Films that contain sulfur screened for a wanted ionisation energy

We searched 8 films that contain sulfur for one with an ionisation energy of 6.56 eV, within 0.08 eV. Each candidate was calculated in turn with r2SCAN in VASP 6.6.1.

The candidates and their mean nearest-neighbour distance, taken from earlier calculations, are given below.

```
candidate	crystal structure	film	mean nearest-neighbour distance (Å)
K2S(111)	antifluorite	12.7 Å	3.203
SnPbTeS(100)	Pmmn	4.4 Å	2.725
Pb5Se2S3(11-20)	R-3m	8.5 Å	2.774
MgCd2S3(010)	Imm2	18.4 Å	2.466
SnS2(001)	Fd-3m	10.5 Å	2.525
InCd2CuS4(100)	I-42m	14.1 Å	2.393
Cd4TeSeS2(010)	Cm	10.7 Å	2.567
BaSnS2(010)	P2_1/c	6.2 Å	2.678
```

For films that contain sulfur, earlier results show that the ionisation energy is mostly lower where the mean nearest-neighbour distance is larger. The search made use of this.

1. K2S(111) was calculated first. It gives 3.33 eV.
2. To raise the result, we chose MgCd2S3(010), whose mean nearest-neighbour distance is smaller (2.466 Å). This gives 6.53 eV.

Its value matches 6.56 eV within the tolerance, so this crystal is the one we looked for.